### Si (P6_3/mmc): setting the electron affinity by thickness of a hydrogen-capped film with (0001) faces

We want to know at what thickness of a hydrogen-capped film with (0001) faces the electron affinity of Si (P6_3/mmc) comes to 3.555 eV, give or take 0.020 eV. To find out, we run HSE06@PBE in GPAW 26.7.0. The geometries come from an earlier relaxation with PBE. The available settings are 6.4, 9.5, 12.7 and 15.9 Å. Nothing in between can be computed.

Starting at 6.4 Å, we obtain 3.270 eV. The first run, at the outermost setting, gave a value that is too low. With that, the search can only move in one direction. Next comes 12.7 Å, with a result of 3.542 eV. That falls within the tolerance, so the search is finished.